Using SevenNet-l3i5+D3(BJ) in SevenNet, we determine at which biaxial strain in the (001) plane the density of Hf3Ti3N4O6 (Cm) comes to 6.69 g/cm³, within 0.01 g/cm³. The data set covers the settings -1.2, 0, +1.2 and +2.4 % and no others.

Run one is made at 0 %. It gives 6.79 g/cm³.

The value so far is too high. Since stretching a crystal usually lowers its density, the next setting to try is +2.4 %, which gives 6.59 g/cm³.

Drawing a straight line through the last two points gives about +1.2 % for the target. The nearest setting we can use is +1.2 %. It gives 6.69 g/cm³.

That result is close enough to the target of 6.69 g/cm³, and no further runs are needed.

All runs discussed so far are collected in the following table, in the order they were made.

| strain (%) | density (g/cm³) |
|---|---|
| 0 | 6.79 |
| 2.4 | 6.59 |
| 1.2 | 6.69 |